We look for the strain along [001] under uniaxial stress at which ScInN2 (P4/mmm) has a volume per atom of 11.837 Å³. A result within 0.008 Å³ of this counts as a match. All runs use PBEsol in Quantum ESPRESSO. Before we look for an answer, keep in mind that calculations can only be run at a fixed set of settings, namely -1.5, -0.75, 0, +0.75 and +1.5 %.

We begin at 0 %. This first run gives 11.877 Å³.

The value so far is too high. We know that stretching a crystal usually gives it more volume, so the next setting should lie on the side this points to. We try -1.5 %, which gives 11.801 Å³.

The last two runs define a straight line, and that line reaches the target near -0.79 %. The closest setting on offer is -0.75 %. It gives 11.838 Å³.

Because this is within the tolerance, the search is finished after three runs.

Here is a summary of each run in this example, in the same order as they were carried out.

```
strain (%)  volume per atom (Å³)
0                         11.877
-1.5                      11.801
-0.75                     11.838
```